I am looking for a crystal among 11 bismuth-doped crystals whose maximum gap near the Fermi level is 2.872 eV, within 0.100 eV. Each candidate is calculated in turn with r2SCAN+rVV10 in the unnamed plane-wave code. The change in volume per atom of each candidate is known from earlier calculations and is listed below.

```
candidate    crystal structure                      defect  change in volume (%)
MoO3                    P2_1/m  Bi-doped, cell of 32 atoms                  1.50
SiS2                      Ibam  Bi-doped, cell of 48 atoms                  1.95
CuInS2                   I-42d  Bi-doped, cell of 32 atoms                  1.69
GeS                       Pnma  Bi-doped, cell of 32 atoms                  0.33
In4CuAg3Te8                P-4  Bi-doped, cell of 32 atoms                  0.22
Pb3SeS2                 I4/mmm  Bi-doped, cell of 30 atoms                  1.02
SrSnB2O6                   R-3  Bi-doped, cell of 40 atoms                  2.58
Sb2Te2Se                  R-3m  Bi-doped, cell of 35 atoms                  0.50
Ga2SnI6                     R3  Bi-doped, cell of 36 atoms                 -0.04
MnAl2O4                 spinel  Bi-doped, cell of 56 atoms                  2.54
CdSe                  wurtzite  Bi-doped, cell of 36 atoms                  1.92
```

The choice is guided by earlier results for bismuth-doped crystals. In these, crystals with a larger change in volume per atom mostly also have a larger maximum gap near the Fermi level.

Bi-doped SrSnB2O6 is calculated first and gives 2.973 eV. The result is above the target. I turn to a crystal with a smaller change in volume per atom, Bi-doped MnAl2O4 (2.54 %), which gives 2.903 eV. This is the crystal that was looked for, so the search ends here.